For Sc2TaNbO8 (I-4), we look for the biaxial strain in the (001) plane that brings the effective electron mass to 2.702 mₑ, allowing a deviation of 0.040 mₑ, and we do so by running r2SCAN calculations in the unnamed code. Here the choice is limited: a run can be performed at -3, -2, -1 and 0 %, and at no other setting.

Our first run is made at 0 % and returns 2.361 mₑ.

A value that is too low at an end of the range tells us which way to go, since settings exist on one side only. The next step is −2 %, and this run gives 2.717 mₑ.

The result therefore lies close enough to the target of 2.702 mₑ, and we stop after two runs.

To reach exactly 2.702 mₑ, interpolation between the runs indicates a setting of about −1.92 %.